Here the question is at what share of Si replaced by Ge the mean nearest-neighbour distance of Si5SnN8 (Pm) comes to 1.762 Å within 0.004 Å, and it is answered by LDA calculations run in CP2K. Only the settings 0, 40, 60, 80 and 100 % were accessible in the calculations.

At 100 %, the initial value is 1.826 Å. Here the opening run sat at a limit of the range and came out too high. The search therefore turns to the remaining side, where 60 % gives 1.773 Å. Since the previous step helped but fell short, 40 % is tried next and gives 1.760 Å. The result meets the target of 1.762 Å within the tolerance, which ends the search.